## Locating a wanted band gap among crystals of four elements

This entry identifies which of 12 crystals of four elements has a band gap of 3.0 eV, within 0.1 eV. It calculates the band gap for one candidate at a time with r2SCAN+rVV10 in the unnamed plane-wave code. Earlier calculations provide the formation energy of every candidate. The table shows these values.

| candidate | formation energy (eV/atom) |
|---|---|
| HfZn2SnO6 (R3) | −2.31 |
| PtWSe2S2 (C2/m) | −0.34 |
| La2MgMnO6 (R-3) | −3.27 |
| LaYTa2S8 (Cm) | −1.59 |
| GaInSeS (P-6m2) | −0.68 |
| LiCoIrSi (R-3m) | −0.50 |
| MgSiGe2O5 (P3m1) | −1.64 |
| SbAs5Te7Se2 (P3m1) | −0.02 |
| Y2ScAl3N6 (C2/m) | −1.60 |
| ZrHf2CN2 (Imm2) | −1.77 |
| LuPbAsI2 (P-6m2) | −0.68 |
| LaScTa2S8 (Cm) | −1.53 |

The search relies on a trend from earlier results for crystals of four elements: where the formation energy is higher, the band gap is mostly smaller. The first result, for LiCoIrSi, is 0.0 eV. The value is too low, so La2MgMnO6, with a lower formation energy of −3.27 eV/atom, comes next and gives 2.9 eV. This crystal is the one the search looks for, so the search stops here.